**Finding the isotropic strain that gives SrO (rock salt) a chosen volume per atom**

For SrO (rock salt), the question is at which isotropic strain the volume per atom reaches 17.3 Å³, within 0.1 Å³. Calculations with PBEsol in the unnamed plane-wave code answer it one run at a time. Only the following settings can be computed: -0.5, 0, +1 and +2.5 %.

Starting at +2.5 %, the calculation returns 18.1 Å³.
With the current result too high, physics offers a clear hint: a stretched lattice has more volume per atom. Following that hint, the search moves to 0 %, which gives 16.8 Å³.
If the result changed in a straight line, the target would lie at about +0.96 %. The run at +1 %, the nearest available setting, gives 17.3 Å³.
With this, the target of 17.3 Å³ is met within the tolerance, and no further runs are needed.